# Which value of the pressure gives Pd5Si3Ge2 (C2/m) the required lattice parameter b

Here is a search problem. For Pd5Si3Ge2 (C2/m), at which pressure does the lattice parameter b come to 3.852 Å within 0.002 Å? The runs use PET-OMAD-S in UPET 0.3.1. Keep in mind that results can be obtained for 0, 2, 4 and 6 GPa only, so those are the settings we can check.

Run one is at 0 GPa and yields 3.882 Å.

The value so far is too high. Since pressure usually shortens the lattice parameters, the next setting should be 2 GPa. It gives 3.872 Å.

Drawing a straight line through the last two points, we expect the target near 6.0 GPa. We run the closest setting, 6 GPa, and get 3.852 Å.

This is within the tolerance, so the search ends here.